Locating the thickness of a hydrogen-capped film with (10-10) faces at which SiC (wurtzite) attains a given band gap

The aim was to find the thickness of a hydrogen-capped film with (10-10) faces for which SiC (wurtzite) has a band gap of 3.28 eV, to a tolerance of 0.04 eV. Calculations were carried out with PBEsol+D3 in SIESTA. Runs are available at 5.3, 8, 10.7 and 13.3 Å and at no other settings.

The search started at 10.7 Å, where the value obtained was 2.59 eV. The value is too low, and one point alone does not indicate the direction of the trend. A second run at 8 Å gave 2.82 eV. The value moved towards the target without reaching it. A further calculation at 5.3 Å returned 3.27 eV. The result is within the tolerance, and no further runs were needed. In total the search took three runs.